For Ti2SnPbO6 (P4/mmm), the task is to tune the pressure until the mean nearest-neighbour distance is 2.116 Å, within 0.001 Å. Each setting is calculated with PBE in VASP 6.6.1. The setup allows runs at 0, 1.5, 3, 4.5 and 6 GPa only, and nothing in between.

Our first calculation was done at 0 GPa. It gives 2.139 Å. Our current value was too high. Physics helps here: pressure usually brings the atoms closer together. That fixes the side of the next setting, 1.5 GPa, and the run there gave 2.133 Å. A linear estimate from the two most recent runs gives about 5.8 GPa. The nearest available setting is 6 GPa, which yields 2.116 Å. This result is inside the tolerance, so the search is complete.

All runs mentioned above appear in the table below, in the same order in which they were made.

| pressure (GPa) | mean nearest-neighbour distance (Å) |
|---|---|
| 0 | 2.139 |
| 1.5 | 2.133 |
| 6 | 2.116 |